# Search for the strain along [11-20] under uniaxial stress that gives AlBPN (P3m1) a target phonon-limited electron mobility at 300 K

The question is at which strain along [11-20] under uniaxial stress the phonon-limited electron mobility at 300 K of AlBPN (P3m1) reaches 359.3 cm²/(V s), within 0.9 cm²/(V s). Calculations with PBEsol in Quantum ESPRESSO answer it. The mobility also draws on other calculations: HSE06 bands from VASP, and GGA electron–phonon couplings from Quantum ESPRESSO. The set of accessible settings is limited to -1, -0.5, 0 and +0.5 %.

At +0.5 %, the first run gives 340.9 cm²/(V s).
The first run used a setting at one end of the range. Its result was too low. Only settings on one side now remain. The next run uses -0.5 %. It gives 356.4 cm²/(V s).
The result moved toward the target but did not reach it. So the search continues to -1 %. It gives 359.0 cm²/(V s).
This matches the target of 359.3 cm²/(V s) closely enough. The search ends.

All runs from this protocol are collected in the following table. They appear in the order of execution.

| strain (%) | electron mobility at 300 K (cm²/(V s)) |
|---|---|
| 0.5 | 340.9 |
| -0.5 | 356.4 |
| -1 | 359.0 |